Which of 12 crystals of space group Cm that contain nitrogen has an effective hole mass of 0.44 mₑ, within 0.04 mₑ? I calculated the effective hole mass with PBE in CP2K 2026.2, one candidate at a time. All calculations start from structures that I relaxed earlier with PBEsol. For each candidate, the band gap is already known from earlier calculations. I collect these values in the following table.

| candidate | band gap (eV) |
|---|---|
| Sc2AlInN4 | 1.317 |
| Sc3AlBN5 | 0.768 |
| Hf2N2O | 1.945 |
| YSc2InN4 | 0.752 |
| TaNb5N10 | 0.820 |
| NaLiSi4N6 | 4.666 |
| YAl3Ga2N6 | 2.500 |
| CaGaTlN2 | 0.575 |
| YSc3Al2N6 | 2.103 |
| GaAl3N4 | 3.575 |
| Y2ScInN4 | 0.961 |
| Al5Ga3N8 | 3.356 |

Among crystals of space group Cm that contain nitrogen, earlier results show that those with a larger band gap mostly have a larger effective hole mass. I used this to guide the choice.

1. The first candidate is Sc3AlBN5, and its effective hole mass comes out as 0.63 mₑ.
2. That is too high, so I turned next to a crystal with a smaller band gap: CaGaTlN2, whose band gap is 0.575 eV. It gives 0.42 mₑ.

I therefore take this crystal as the answer to the search, after two runs in total.